At which share of Al replaced by Si does the lattice parameter a of AlRu (CsCl type) come to 2.9537 Å, within 0.0030 Å? We answer this with PBEsol runs in VASP 6.6.1. The only settings we can calculate are 0, 25, 50, 75 and 100 %.

At 100 % the calculation returns 2.9110 Å. The first run sits at an end of the available settings and comes out too low. That leaves settings on one side only. Next is 75 %, which gives 2.9174 Å. Right direction, too short a step. The next run at 25 % gives 2.9527 Å. The result falls within the tolerance, and the search ends.